**Matching a wanted Fermi velocity across crystals of the CdI2 type**

Which of 10 crystals of the CdI2 type has a Fermi velocity of 7.67 ×10⁵ m/s, within 0.20 ×10⁵ m/s? We calculate the Fermi velocity for one candidate at a time, with LDA in VASP.

We already know the mean nearest-neighbour distance of every candidate from earlier calculations. Here they are.

```
candidate  mean nearest-neighbour distance (Å)
TiS2                                     2.387
NiRu2                                    2.568
SnTe2                                    3.015
Co2Ni                                    2.400
NbTe2                                    2.769
TiTe2                                    2.723
TiSe2                                    2.515
TiMo2                                    2.660
TaSe2                                    2.574
NbMo2                                    2.727
```

We draw on earlier results for crystals of the CdI2 type. In these, a larger mean nearest-neighbour distance mostly means a higher Fermi velocity. That steers the choice.

Candidate one is TaSe2. The calculation gives 5.98 ×10⁵ m/s. Below the target. Next comes NbMo2, with a larger mean nearest-neighbour distance of 2.727 Å. It gives 7.72 ×10⁵ m/s. This crystal fits the target of 7.67 ×10⁵ m/s. We end the search here.